# Search among crystals that contain zinc for a target band gap

Calculations with PBEsol in GPAW 26.7.0 are run on 14 crystals that contain zinc, one after the other, until one has a band gap of 1.11 eV within 0.06 eV.

Earlier calculations give the formation energy for each candidate. These values are listed below.

\begin{tabular}{lrr}
\hline
candidate & structure & formation energy (eV/atom) \\
\hline
Ca2ZnO3 & P-6m2 & -2.34 \\
MgZn5O6 & P31m & -1.66 \\
ZnAu2SnO4 & P-3m1 & -0.72 \\
Mg3ZnF8 & Pmmm & -3.21 \\
ZnRe2 & I4/mmm & 0.12 \\
MgZn4O5 & Cm & -1.69 \\
ZnSnAsP & Cc & -0.17 \\
Y3ZnAg2 & P-3m1 & -0.36 \\
Zn2PBr & P2 & -0.39 \\
MgZn3Cd4Te8 & I-4m2 & -0.43 \\
Zn3CdP8 & C222 & -0.16 \\
Li4Zn3GaAg8 & Pm-3m & -0.20 \\
Zn3Cd3Te5S & Cm & -0.41 \\
SrZn2Sb2 & P-3m1 & -0.47 \\
\hline
\end{tabular}

The choice is guided by earlier results for crystals that contain zinc. In these, the band gap is mostly smaller where the formation energy is higher.

First candidate: Mg3ZnF8. Result: 5.32 eV. The result exceeds the target. We move to Li4Zn3GaAg8, with a higher formation energy of -0.20 eV/atom, and get 0.00 eV. Drawing a straight line through the last two results gives a formation energy near -0.83 eV/atom. Next is ZnAu2SnO4, with -0.72 eV/atom. It gives 0.00 eV. The result falls short of the target. We move to MgZn5O6, with a lower formation energy of -1.66 eV/atom, and get 1.11 eV. This crystal is the one that was looked for.